Target for AlGa3O6 (R3): a band gap of 3.227 eV, within 0.050 eV. I vary the biaxial strain in the (0001) plane and calculate each setting with PBE in VASP. My calculations are restricted to -3, -1.5, 0, +1.5 and +3 %, so the answer has to come from those runs.

At −3 % the first run gives 3.389 eV.

With the first run at an end of the range and its value too high, only settings on one side remain. I tried −1.5 % and got 3.215 eV.

The result matches the target of 3.227 eV closely enough, so I end the search.